Search over biaxial strain in the (001) plane for a wanted density of Li2PtH6 (Fm-3m)

For Li2PtH6 (Fm-3m), the biaxial strain in the (001) plane was sought at which the density equals 4.684 g/cm³, within 0.010 g/cm³. The answer was obtained from optB88-vdW calculations in CP2K. Only 0, +1.2, +2.4 and +3.6 % are available as settings for these runs.

The first run, at 0 %, gave 4.763 g/cm³. It is known that stretching a crystal usually lowers its density. With the current value too high, the search was therefore moved to +1.2 %, where 4.682 g/cm³ was found.

This agrees with the target of 4.684 g/cm³ within the tolerance. In total, two runs were made. By interpolation between the runs, exactly 4.684 g/cm³ would be reached at about +1.17 %.